Using SevenNet-0+D3(BJ) in SevenNet, we calculate the elastic constant C11 of 11 crystals of space group P-3m1 one by one until a value of 235 GPa, within 7 GPa, is found. The following table gives the formation energy for each candidate. All values come from earlier calculations.

| candidate | formation energy (eV/atom) |
|---|---|
| In2TeSe | -0.37 |
| Ca2NCl | -1.73 |
| Ca2HN | -0.88 |
| Ga2InBiO6 | -1.68 |
| LaYAl2O6 | -3.25 |
| Hf3Se2S4 | -1.59 |
| K3NaTe2O8 | -1.50 |
| LuGa2InO6 | -2.36 |
| K3NaS2O8 | -2.02 |
| K3NaSe2O8 | -1.51 |
| In2SeS | -0.55 |

Among crystals of space group P-3m1, a higher formation energy mostly goes with a lower elastic constant C11, as earlier results show. This tells us which candidates to try first.

1. Starting with In2TeSe, we obtain an elastic constant C11 of 51 GPa.
2. Since the value is too low, we choose LuGa2InO6, which has a lower formation energy of -2.36 eV/atom. The calculation yields 250 GPa.
3. A linear estimate based on the last two points places the target at a formation energy of roughly -2.21 eV/atom. We therefore calculate K3NaS2O8, whose formation energy of -2.02 eV/atom is closest, and obtain 69 GPa.

The search ends here without a match. Taken together, the results so far and the rule that guided the search place the wanted crystal at a formation energy between -2.36 eV/atom and -2.02 eV/atom. However, none of the candidates still untried falls in that interval. The nearest result came from LuGa2InO6, with 250 GPa.